### Tuning the minimum direct gap of HfMoO5 (Pm) by strain along [100] under uniaxial stress

At what strain along [100] under uniaxial stress does HfMoO5 (Pm) have a minimum direct gap of 1.19 eV, within 0.04 eV? Calculations with PBE in VASP 6.6.1 answer this. The data cover the settings -3, -1.5, 0, +1.5 and +3 % and no others.

At -3 %, the starting point, the result is 0.56 eV. Too low a value at the very first setting, which lies at one end of the range, leaves settings on one side only. Of these, 0 % is tried next and gives 0.97 eV. A straight line through the last two runs reaches the target at about +1.6 %. The nearest available setting is +1.5 %, which gives 1.19 eV. The search is complete after three runs, since the result lies within the tolerance.

In the table that follows, each run is given in the order it was carried out.

| strain (%) | minimum direct gap (eV) |
|---|---|
| -3 | 0.56 |
| 0 | 0.97 |
| 1.5 | 1.19 |